Using HSE06@PBE in GPAW, I searched for the biaxial strain in the (110) plane at which SiGeSn2O8 (I-4) has a minimum direct gap of 3.46 eV, to within 0.01 eV. Before these calculations I relaxed the structures with PBEsol. The available runs cover -0.8, 0, +0.8 and +1.6 % and nothing in between.

My first calculation is at 0 %. It gives 3.40 eV.

Since the result is too low and one point gives no direction, I add a run at -0.8 %. It gives 3.46 eV. This lies close enough to the target of 3.46 eV, and I stopped after two runs.